We want to find the pressure at which the mean nearest-neighbour distance of AlFeBi2O6 (P4/mmm) reaches 2.035 Å, within 0.002 Å. To answer this, we run PET-OMat-S calculations in UPET 0.3.1. The settings open to us are limited to 0, 3, 6 and 12 GPa, so only these can be considered.

The first run, at 0 GPa, gives 2.051 Å. We know that pressure usually brings the atoms closer together. With the current value too high, this points to 6 GPa as the next setting, and the run there gives 2.032 Å. Since the target falls between the values at 0 GPa and 6 GPa, the next run is at 3 GPa, between these two settings. We obtain 2.041 Å. No available setting meets the target of 2.035 Å. It lies between the results for the neighbouring settings 3 GPa and 6 GPa, yet both miss it by more than the tolerance. The best we can offer is 6 GPa, which gives 2.032 Å, and a linear interpolation puts the target at roughly 5.0 GPa.